Finding the share of Te replaced by Se at which SnTe (rock salt) reaches a set mean nearest-neighbour distance

This search concerns SnTe (rock salt): which share of Te replaced by Se gives a mean nearest-neighbour distance of 3.2049 Å, within 0.0090 Å? Each run is a PBE calculation in Quantum ESPRESSO 7.5. The settings available for the runs are 0, 25, 50, 75 and 100 %, and no others.

At 25 %, the first result is 3.1613 Å. Since the value is too low and one run cannot tell the direction, we also run at 50 %. The result is 3.1179 Å. The last step made things worse, so the next setting, 0 %, lies on the other side. It gives 3.2002 Å. That is within the tolerance, and the search ends after three runs.